This brief seeks the biaxial strain in its plane that brings the film height of GeBi2Te4 (single layer) to 10.95 Å within 0.02 Å, using PBEsol in the unnamed code. Calculations are restricted to -1.6, -0.8, 0, +0.8 and +1.6 %, with no values in between.

The search starts at +0.8 %, which gives 11.03 Å.

The value is too high. With only one run the direction is unknown, so a second run follows at -0.8 %, giving 11.20 Å.

By a linear estimate the target lies at about +1.55 %. The nearest setting is +1.6 %, and it returns 10.95 Å.

This is within the tolerance, so the search ends.